### Search over pressure for a chosen mean nearest-neighbour distance of MgGeO3 (R-3)

The question is which pressure brings the mean nearest-neighbour distance of MgGeO3 (R-3) to 1.8693 Å, within 0.0020 Å. Each run uses LDA in Quantum ESPRESSO. Available settings for runs: 0, 4, 8 and 12 GPa, and none in between.

Run one: 0 GPa, with 1.8860 Å.

Because pressure usually brings the atoms closer together, a value that is too high points to 4 GPa. That setting gives 1.8749 Å.

The last step went the right way but not far enough. At 8 GPa, further on, the result is 1.8648 Å.

The search ends without a match. The target of 1.8693 Å falls between the results for 4 GPa and 8 GPa, both outside tolerance. 8 GPa comes closest with 1.8648 Å, and linear interpolation puts the target at about 6.2 GPa.